**Locating, among crystals that contain copper, a crystal of given bulk modulus**

Which of 13 crystals that contain copper reaches a bulk modulus of 85 GPa, within 6 GPa? To answer this, I computed the bulk modulus of one candidate at a time with PBE in VASP 6.6.1.

From earlier calculations, I compiled the volume per atom of all candidates, as listed below.

```
candidate     structure  volume per atom (Å³)
CuAg2Sn            Pmmn                17.903
CuIr             P4/mmm                13.432
AlInCu     half-Heusler                18.875
ScCuSO             Pmm2                15.065
CuO           rock salt                 9.567
CoCu3        Cu3Au type                11.759
InCuSe2        P6_3/mmc                27.612
NbCu3SeS3           R3m                21.792
Al2CuO4          spinel                 9.730
ScAlCu2O4          C2/m                11.703
CuCl          rock salt                16.946
CuAgBr2             R3m                26.982
AlInCu2O4         P-3m1                12.222
```

I chose candidates using a trend seen in earlier results for crystals that contain copper: those with a larger volume per atom mostly have a lower bulk modulus.

My first calculation was for AlInCu2O4, giving 138 GPa.

The value exceeds the target. I therefore chose a candidate with a larger volume per atom, namely CuCl (16.946 Å³), and obtained 58 GPa.

Drawing a straight line through the two most recent points, I expect the target at a volume per atom of roughly 15.352 Å³. I therefore calculated ScCuSO, whose volume per atom of 15.065 Å³ is the closest left, and obtained 90 GPa.

The crystal thus meets the criterion, and the search was complete after three runs.